This entry searches 16 crystals of space group R3m for a minimum direct gap of 0.301 eV within 0.060 eV. Each candidate is calculated in turn with revPBE in GPAW. The table lists the volume per atom of every candidate, taken from earlier calculations.

```
candidate  volume per atom (Å³)
ZnSiN2                    10.99
GaAlSb2                   30.62
Ga2AsP                    23.03
KNbS3                     25.09
Si6GeSn                   22.87
MgGeSeS                   21.27
KNbSe3                    29.17
MgPbTeSe                  28.78
MgZnO2                    12.58
SnPbTeSe                  32.58
Cd2TeSe                   33.68
AlInAsP                   25.36
KNbO3                     13.81
InAlSb2                   33.65
InAlN2                    13.45
MgPbSeS                   24.39
```

Within crystals of space group R3m, earlier data link a larger volume per atom with a smaller minimum direct gap in most cases. This guides the choice, and the rule is not applied beyond crystals of space group R3m.

Starting with KNbS3, the calculated minimum direct gap is 1.381 eV. The result exceeds the target. Next is Cd2TeSe, whose volume per atom is larger at 33.68 Å³, and it gives 0.261 eV. This matches the target of 0.301 eV within the tolerance, so the crystal is the one looked for.